The aim was to find, among 14 crystals of four elements, one whose band gap is 2.14 eV to within 0.10 eV, calculating candidates one after another with PBEsol in CP2K.

From earlier calculations, the candidates have the following values of formation energy.

```
candidate,structure,formation energy (eV/atom)
Sr3HfTi2O9,Cmmm,-3.3478
Al2InSbAs2,Cm,-0.2301
BaSrHf2O6,R3m,-3.5248
ScAl2GaN4,Cm,-1.2669
TaPb2BiO6,C2/m,-1.8396
Ta4Fe4BiSb3,P-43m,-0.0963
Zn2Si2Sb3As,C2,0.0395
Li2GeTeO6,R3,-1.5619
Zr2Ti2VN5,R3m,-1.7881
ZnHgSeS,P3m1,-0.4340
Pb6Te3SeS2,Pmmm,-0.4057
K4MoCO6,C2,-1.6244
SrCaTi2O6,Fm-3m,-3.2437
Ba2SrHf3O9,P-3m1,-3.5299
```

The choice is guided by earlier results for crystals of four elements, in which a higher formation energy mostly came with a smaller band gap.

The search began with Al2InSbAs2, with a result of 0.57 eV. The result is under the target, so the next choice was Zr2Ti2VN5, with its lower formation energy of -1.7881 eV/atom. It gives 0.00 eV. The result for Zr2Ti2VN5 moved away from the target, against the rule of thumb, so the formation energy is clearly not all that counts. We continued the search nonetheless. Since the result is too low, we chose Ba2SrHf3O9, whose formation energy is lower at -3.5299 eV/atom, and obtained 3.55 eV. A straight line through the last two results puts the target at a formation energy of about -2.8381 eV/atom. Of the remaining candidates, SrCaTi2O6 (-3.2437 eV/atom) comes nearest, and it gives 1.79 eV. A linear estimate from the last two results points to a formation energy of about -3.3006 eV/atom. Among those left, Sr3HfTi2O9 (-3.3478 eV/atom) is closest, with a result of 2.14 eV. Sr3HfTi2O9 meets the target with 2.14 eV, after five runs in total.